### Finding a target band gap among crystals of two elements

My aim was to find a crystal among 10 crystals of two elements with a band gap of 4.3 eV, allowing a deviation of 0.2 eV. Each candidate was calculated separately with LDA in Elk. Before these calculations, I had relaxed the crystal structures with r2SCAN+D3(BJ). Before calculating anything, I listed the known mean atomic mass of every candidate.

```
candidate	structure	mean atomic mass (u)
HgBr	rock salt	140.2
CdSe	zinc blende	95.7
PtS2	P6_3/mmc	86.4
InSe	C2/m	96.9
LiCl	zinc blende	21.2
SiSe2	Ibam	62.0
BeSe	P-3m1	44.0
HBr	Cmc2_1	40.5
TiS2	P6_3/mmc	37.3
SnS2	P6_3mc	60.9
```

I chose the next candidate based on earlier results for crystals of two elements, where a higher mean atomic mass usually comes with a smaller band gap.

I began the search with LiCl and obtained 5.8 eV.

The value was too high. I therefore picked HBr, with a higher mean atomic mass of 40.5 u, and got 4.2 eV.

This crystal matches the target of 4.3 eV within the tolerance, which ended my search.